Selecting a crystal with a target band gap from crystals that contain chlorine

Among 14 crystals that contain chlorine, the search is for a crystal with a band gap of 5.229 eV, within 0.100 eV, and the candidates are taken one by one and calculated with HSE06@PBE using GPAW. Before these calculations were carried out, the crystal structures had been relaxed with a different method, PBE+D3(BJ). The mean atomic mass of each candidate is already known and is listed in the table below.

```
candidate           mean atomic mass (u)
SiPbCl6 (P312)                        56
BeBrCl (Pccm)                         41
ZnCl2 (P4_2/nmc)                      45
SiSnPb2Cl12 (C2)                      62
HgICl (P-4m2)                        121
Ag4I3Cl (P3m1)                       106
Hg3Bi2S2Cl8 (C2/m)                    91
InAgCl4 (C2/m)                        61
CdCl2 (fluorite)                      61
CdHgCl4 (P-4m2)                       76
ZrHfBr7Cl (P1)                        86
MgCdCl4 (P2/m)                        46
SiAsCl (Ima2)                         46
AlAuCl4 (C2/m)                        61
```

Previous results for crystals that contain chlorine suggest an opposing trend: where the mean atomic mass is higher, the band gap is mostly smaller, and the search draws on this.

1. The first candidate is SiAsCl, and its band gap is calculated to be 1.725 eV.
2. The result lies below the target, so the next candidate should have a lower mean atomic mass. This is BeBrCl, whose mean atomic mass is 41 u, and it yields 6.695 eV.
3. Drawing a straight line through the two most recent results places the target near a mean atomic mass of 42 u, so ZnCl2, the closest of those left at 45 u, is calculated next and yields 5.242 eV.

The calculation for ZnCl2 gives 5.242 eV, close enough to 5.229 eV, and the search therefore stops after three runs.